To find which of 14 crystals that contain manganese has a density of 7.41 g/cm³ within 0.20 g/cm³, we run PET-OMat-S calculations in UPET, one candidate at a time. The mean atomic mass is already known for each candidate and is listed below.

```json
[
  {"candidate": "MnCuRh2F12 (P-1)", "mean atomic mass (u)": 34.52},
  {"candidate": "LiMnAsO4 (Pnma)", "mean atomic mass (u)": 28.69},
  {"candidate": "MnCo2 (cubic Laves)", "mean atomic mass (u)": 57.60},
  {"candidate": "MnCoRu2 (P3m1)", "mean atomic mass (u)": 79.00},
  {"candidate": "MnGaFeCo (F-43m)", "mean atomic mass (u)": 59.86},
  {"candidate": "LaMn2Ge2 (I4/mmm)", "mean atomic mass (u)": 78.81},
  {"candidate": "Mn3SnC (Pm-3m)", "mean atomic mass (u)": 59.11},
  {"candidate": "MnCoNi6 (Pmm2)", "mean atomic mass (u)": 58.25},
  {"candidate": "MnNi (CsCl type)", "mean atomic mass (u)": 56.82},
  {"candidate": "MnMoN (Imma)", "mean atomic mass (u)": 54.97},
  {"candidate": "MnNiGeSn (F-43m)", "mean atomic mass (u)": 76.24},
  {"candidate": "Nb3V3Mn2 (R3m)", "mean atomic mass (u)": 67.68},
  {"candidate": "MnPtSb (half-Heusler)", "mean atomic mass (u)": 123.93},
  {"candidate": "MnFe7B4 (Cmm2)", "mean atomic mass (u)": 40.76}
]
```

Looking at earlier results for crystals that contain manganese, a higher mean atomic mass usually comes with a higher density. The search makes use of this.

We begin with Nb3V3Mn2, whose density comes out as 7.75 g/cm³.

Since the result is above the target, the next candidate should have a lower mean atomic mass. We pick MnGaFeCo (59.86 u), which gives 8.66 g/cm³.

Here the trend fails: MnGaFeCo lands further from the target, so factors other than the mean atomic mass must play a part. The search goes on. With the result above the target, we try MnFe7B4, whose mean atomic mass of 40.76 u is lower. Its result is 7.48 g/cm³.

This is the crystal we were looking for, so the search stops here.